**Finding the biaxial strain in the (001) plane that gives SiO2 (rutile) a set phonon-limited electron mobility at 300 K in the strained plane**

At which biaxial strain in the (001) plane does the phonon-limited electron mobility at 300 K in the strained plane of SiO2 (rutile) reach 338.87 cm²/(V s), within 3.00 cm²/(V s)? PBEsol calculations in Quantum ESPRESSO 7.5 answer this. For the mobility, the bands were fitted to HSE06 in VASP, and the electron–phonon couplings come from a GGA in Quantum ESPRESSO. No setting other than 0, +0.8, +1.6 and +2.4 % can be run.

At +0.8 %, the first result is 327.38 cm²/(V s). Since one run cannot tell which way raises the value, the next run is at +1.6 %, giving 306.32 cm²/(V s). A straight line through the last two runs reaches the target near +0.36 %. The nearest available setting is 0 %, which gives 338.46 cm²/(V s). Done: 0 % gives 338.46 cm²/(V s), within the tolerance.